## Search for a target ionisation energy among films with (001) faces

We search 10 films with (001) faces for an ionisation energy of 5.9 eV, within 0.2 eV, calculating one candidate at a time with HSE03 in VASP. All calculations start from structures relaxed with PBEsol.

Values of the band gap for all candidates were available from earlier calculations and are collected below.

| candidate | crystal structure | film | band gap (eV) |
|---|---|---|---|
| CaS(001) | rock salt | 8.5 Å | 3.3 |
| Sr3Cd2O5(001) | – | 13 Å, Cd at the surface | 1.4 |
| YN(001) | – | 7 Å, Y at the surface | 1.1 |
| Gd2YN3(001) | – | 7 Å, Gd at the surface | 0.3 |
| MgO(001) | rock salt | 12.6 Å | 4.7 |
| HfO2(001) | P2_1/c | 10.3 Å | 4.9 |
| CsI(001) | – | 8 Å, Cs at the surface | 4.7 |
| ZrHfO4(001) | P2_1/c | 10.7 Å | 4.9 |
| PbSe(001) | rock salt | 18.3 Å | 1.0 |
| SnSiO4(001) | P-42_1m | 11.9 Å | 1.4 |

For films with (001) faces, earlier results indicate that the ionisation energy is mostly higher where the band gap is larger. The choice of candidates follows this.

We start with Gd2YN3(001), which gives 2.9 eV.

The result falls short of the target. The next candidate therefore has a larger band gap: CaS(001) (3.3 eV), which gives 5.3 eV.

This is too low, so a crystal with a larger band gap is next: CsI(001), with a band gap of 4.7 eV. It gives 6.0 eV.

This crystal meets the target of 5.9 eV within the tolerance, and the search stops.